Fe (bcc): finding the right thickness of a film with (001) faces for a target net spin moment per atom

Here's the question. At what thickness of a film with (001) faces does the net spin moment per atom of Fe (bcc) reach 2.74 μB, within 0.01 μB? We answer it with PBE calculations in the unnamed code. The choices are 4.3, 5.7, 7.1 and 8.5 Å. Those are the only settings we can run.

Let's begin at 7.1 Å. We get 2.65 μB. The value is too low. To see which way it moves, we need a second run. At 4.3 Å it's 2.81 μB. We know it's between 4.3 Å and 7.1 Å. Try 5.7 Å. That gives 2.74 μB. This one is within the tolerance. So we are finished. It took three runs.